Finding the thickness of a hydrogen-capped film with (001) faces that gives Si (diamond) a target band gap

Which thickness of a hydrogen-capped film with (001) faces gives Si (diamond) a band gap of 1.39 eV, to within 0.03 eV? Runs with PBEsol in GPAW settle the question. For this task, you pick your runs from 4.1, 5.4, 6.8 and 8.2 Å and from nothing else.

A first calculation at 5.4 Å gives 1.91 eV. Too high, and with only one point you cannot tell the direction. The next run, at 6.8 Å, gives 1.56 eV. The last step went the right way but not far enough, so the next run goes further, to 8.2 Å. It gives 1.38 eV. This lies within the tolerance, so the search stops.